For Ag2O (Pn-3m), the question is which thickness of a film with (111) faces gives a minimum direct gap of 0.58 eV within 0.02 eV. Each run is a PBEsol calculation in the unnamed plane-wave code. Calculations are available only at 5.4, 8.1, 10.9 and 13.6 Å.

At 5.4 Å, the starting point, the result is 0.73 eV. Because the first run, at the end of the range, gave too high a value, all remaining candidates lie on one side. The next is 10.9 Å, with a result of 0.39 eV.

Since the target falls between the runs at 5.4 Å and 10.9 Å, the next run is at 8.1 Å, between them. The result is 0.59 eV. The result meets the target of 0.58 eV within the tolerance. The search is complete.